Setting the minimum optical phonon frequency of CuPt (P4/mmm) by variation of pressure

The aim was to find the pressure at which the minimum optical phonon frequency of CuPt (P4/mmm) reached 147.6 cm⁻¹, within 1.0 cm⁻¹. This was determined by calculations with PBE in CP2K. Runs were possible only at the following settings: 0, 3, 6 and 9 GPa.

A first calculation was carried out at 0 GPa and gave 138.2 cm⁻¹. Since the first run already lay at an end of the range and fell below the target, the remaining choices lay on a single side. The search moved to 3 GPa, where the result was 147.0 cm⁻¹. This value satisfied the tolerance set for the target, and the search finished after two runs in total.